Using AM05 in SIESTA, we calculate the effective hole mass of 8 crystals of two elements one at a time until one reaches 0.96 mₑ, within 0.03 mₑ. The calculations use crystal structures that had already been relaxed with another method, PBEsol. Each candidate has already had its band gap calculated, and these earlier results are summarised below.

| candidate | band gap (eV) |
|---|---|
| Si7Ge5 (Pmm2) | 0.44 |
| BN (wurtzite) | 5.11 |
| SiC (R3m) | 1.86 |
| NaBr (rock salt) | 4.39 |
| SiS2 (I-42d) | 2.87 |
| SiGe (R3m) | 0.53 |
| SnS2 (I-42d) | 1.92 |
| Si9Ge5 (R3m) | 0.39 |

Within crystals of two elements, those with a larger band gap have in earlier results mostly shown a larger effective hole mass, so the band gap serves as a guide when choosing among the candidates. The first candidate is Si7Ge5, whose effective hole mass comes out at 0.16 mₑ. Since the result is below the target, we turn to a crystal with a larger band gap, namely NaBr (4.39 eV). It gives 0.98 mₑ. This is the crystal we were looking for, so the search ends here after two runs.